Using VASP 6.6.1 with PBEsol, we calculate the mean nearest-neighbour distance of 8 crystals that contain magnesium, one at a time, until one reaches 2.3487 Å within 0.0200 Å.

The table below gives the known mean atomic mass of every candidate.

```
candidate   structure  mean atomic mass (u)
MgZn2Te2Se      I-4m2                 81.54
MgCd3Cu8        P-4m2                 72.49
MgZn4Cd3O8       P3m1                 46.94
Mg4TeSe3        Pm-3m                 57.72
BaMgC4           Cmmm                 34.95
MgCu2SnS4       I-42m                 49.79
MgBe9Ga2        P-62m                 20.41
MgZn4CdS6          C2                 49.22
```

Among crystals that contain magnesium, a higher mean atomic mass has mostly gone with a larger mean nearest-neighbour distance in earlier results. We use this to pick candidates. We start with MgZn4Cd3O8, which gives 2.0032 Å. Since the value falls short, we try MgCd3Cu8, whose mean atomic mass is higher at 72.49 u. It gives 2.5947 Å. The last two results point, on a straight line, to a mean atomic mass of about 61.86 u. The nearest remaining crystal is Mg4TeSe3, with 57.72 u, giving 2.7893 Å. For Mg4TeSe3, the value went the wrong way despite its mean atomic mass, which shows that other factors matter too. The search goes on. To bring the value down, the search moves to a lower mean atomic mass and takes MgZn4CdS6 (49.22 u), which gives 2.3462 Å. This crystal is the one we were looking for, and the search ends here after four runs.